### Transverse speed of sound of ZnSe (zinc blende) as a function of share of Se replaced by Te

Sought here is the share of Se replaced by Te at which ZnSe (zinc blende) attains a transverse speed of sound of 2.133 km/s, within 0.010 km/s, as calculated with PET-OMAD-S in UPET. Only the following settings are available for the runs: 0, 25, 50, 75 and 100 %.

At 0 %, the first run gives 2.282 km/s. Because the opening run already used the outermost setting and came out too high, the search could move in one direction only. The next run used 25 %, with the result 2.216 km/s. Drawing a straight line through the last two results puts the target near 56 %, so the next run is at 50 %. It gives 2.136 km/s. This lies within the tolerance, and the search ends here.